Screening crystals that contain germanium for a specified band gap

The aim is to identify, among 12 crystals that contain germanium, a crystal whose band gap is 0.7 eV to within 0.1 eV. Candidates are calculated one after another with vdW-DF-C09 using SIESTA 5.4.2. For every candidate, the mean atomic mass is available in advance, as shown here.

| candidate | mean atomic mass (u) |
|---|---|
| SiGeO4 (Cmmm) | 27.45 |
| ZnGeO2 (P3m1) | 42.50 |
| Sc2GeSb2Se7 (P-3m1) | 79.90 |
| GeSe2 (CdI2 type) | 76.86 |
| Mg3ZnGe2O8 (R-3m) | 29.40 |
| CoNiPt2Ge4 (Pm) | 99.79 |
| Ge2N2O (Cmc2_1) | 37.85 |
| Ge4Sn7C3 (R3m) | 82.68 |
| Ge2SnO6 (C2/c) | 40.00 |
| SiGeSn2O8 (C2/m) | 38.84 |
| SiGe5N8 (Pm) | 35.95 |
| CdGeN2 (I-42d) | 53.26 |

The search draws on a tendency seen in earlier results for crystals that contain germanium, where those with a higher mean atomic mass mostly have a smaller band gap. The search starts with Ge2SnO6, which gives 1.6 eV. The value is above the target. Next comes a crystal with a higher mean atomic mass: CdGeN2, at 53.26 u. Its result is 0.7 eV. The search therefore ends with this crystal, having required two runs in total.